We look for the strain along [001] under uniaxial stress at which GaN (zinc blende) has a volume per atom of 11.965 Å³. A deviation of up to 0.004 Å³ is accepted. The calculations use revPBE+D3 in GPAW 26.7.0. The only settings that can be computed are 0, +0.8, +1.6 and +2.4 %.

The first run is at 0 %. It gives 11.940 Å³. At this point the value is too low. The relevant fact is that stretching a crystal usually gives it more volume. This points to +1.6 % as the next setting. The run gives 11.993 Å³.

By a linear estimate, the target lies at about +0.75 %. We take the nearest available setting, +0.8 %. The result is 11.966 Å³. With 11.966 Å³ at +0.8 %, the target is met. The search took three runs.